# AlIn2As2P (Imm2): the share of In replaced by Ga needed for a target band gap

Target: a band gap of 0.59 eV, within 0.04 eV, for AlIn2As2P (Imm2). Setting varied: share of In replaced by Ga. Method: PBE in VASP. The crystal structures were relaxed beforehand with PBEsol. Only the settings 0, 25, 50, 75 and 100 % can be computed.

The first run, at 50 %, gives 0.98 eV. Above the target, and with one run the way to go is unclear. The run at 0 % gives 0.61 eV. This is within the tolerance, so the search ends.